Using LDA in SIESTA, we calculate the maximum atomic spin moment of 13 crystals of space group C2/m one by one until we find a value within 0.10 μB of 2.07 μB. Structural relaxation was done separately, with PBEsol, ahead of the calculations reported here. For each candidate we already have the density of states near the Fermi level from previous calculations, as listed here:

| candidate | DOS within 0.2 eV of the Fermi level (states/eV per atom) |
|---|---|
| Fe2Ni3 | 0.951 |
| Mn2Au5 | 0.361 |
| FeCo2Pd2 | 0.997 |
| VCr2Te4 | 0.650 |
| Fe6Ru | 1.033 |
| Sr2RuSnO6 | 0.486 |
| CoIr2Ru3 | 1.045 |
| Co5Si3Ge2 | 0.716 |
| CrFe4 | 0.966 |
| CrCo2CuO4 | 0.287 |
| Li2VGaO4 | 0.351 |
| Co2Rh | 1.630 |
| Cr3Se4 | 0.438 |

Earlier results for crystals of space group C2/m show that those with a higher density of states near the Fermi level mostly have a smaller maximum atomic spin moment. We use this to guide the choice of the next candidate.

First up is VCr2Te4, with a calculated maximum atomic spin moment of 2.91 μB. Since the value is too high, the next choice is Fe2Ni3, whose density of states near the Fermi level of 0.951 states/eV per atom is higher. It yields 2.56 μB. To bring the value down toward the target, we try a higher density of states near the Fermi level. CoIr2Ru3, at 1.045 states/eV per atom, gives 0.00 μB. A straight line through the last two results suggests a density of states near the Fermi level near 0.969 states/eV per atom. CrFe4, at 0.966 states/eV per atom, is the nearest remaining candidate and yields 2.10 μB. This is close enough to the target, and the search among the candidates ends here after four runs.